The question is which biaxial strain in the (0001) plane brings the density of AlGa2As3 (P3m1) to 4.412 g/cm³, within 0.008 g/cm³. Each run uses PBE in VASP 6.6.1. Only the settings 0, +0.8, +1.6 and +2.4 % are available for runs.

The search starts at 0 % and gets 4.574 g/cm³. So far the result is too high, and stretching a crystal usually lowers its density. The search therefore moves to +0.8 %: 4.519 g/cm³.

A straight line through the last two runs reaches the target at about +2.36 %. The nearest available setting, +2.4 %, gives 4.409 g/cm³. That meets the target of 4.412 g/cm³ within tolerance. The search stops here, after three runs.